### A search over share of In replaced by Ga for a chosen lattice parameter a of InN (zinc blende)

The aim was to find the share of In replaced by Ga at which the lattice parameter a of InN (zinc blende) reached 4.659 Å, within 0.030 Å. This was done with PBE calculations in the unnamed plane-wave code. Runs could be performed only at 0, 25, 50, 75 and 100 %.

The first run, at 0 %, gave 5.049 Å. Since the first run was at the limit of the range and gave too high a value, every remaining candidate lay on one side of it. The following run used 25 % and returned 4.922 Å. A linear estimate from the last two runs put the target at about 77 %, so the next run was made at the nearest available setting, 75 %. It gave 4.673 Å. This met the target within the tolerance, which concluded the search.